Films that contain indium screened for electron affinity

I used r2SCAN in VASP to find which of 10 films that contain indium reaches an electron affinity of 3.41 eV. The tolerance was 0.04 eV, and each run covered one candidate.

From earlier calculations we have the band gap for each candidate:

| candidate | crystal structure | film | band gap (eV) |
|---|---|---|---|
| Ga2In3Sb2As3(11-20) | R3m | 8.6 Å | 1.1 |
| Ga2In3P5(100) | I-4m2 | 4.0 Å | 1.7 |
| InN(110) | zinc blende | 12.5 Å | 0.5 |
| In3P2N(11-20) | P3m1 | 3.9 Å | 1.9 |
| Ga2InAs3(010) | Cmc2_1 | 3.5 Å | 2.0 |
| Ga3In2SbAs4(11-20) | R3m | 6.3 Å | 0.6 |
| Ga2In2SbAs3(010) | Cm | 4.2 Å | 1.8 |
| AlGaIn2P4(010) | Cm | 8.0 Å | 1.7 |
| AlIn2SbAs2(100) | Imm2 | 6.5 Å | 0.5 |
| MgHfIn2O6(11-20) | P-3m1 | 5.2 Å | 2.2 |

For films that contain indium, earlier results link the two properties in opposite directions. Those with a larger band gap mostly have a smaller electron affinity. I picked candidates on that basis.

1. Ga2In3Sb2As3(11-20) came first. Its electron affinity is 3.88 eV.
2. That is too high. So the next candidate has a larger band gap: Ga2In3P5(100), at 1.7 eV. It gives 3.84 eV.
3. The result is above the target. I moved to a crystal with a larger band gap, Ga2InAs3(010) with 2.0 eV. It comes out at 3.43 eV.

That settles it, after three runs in total.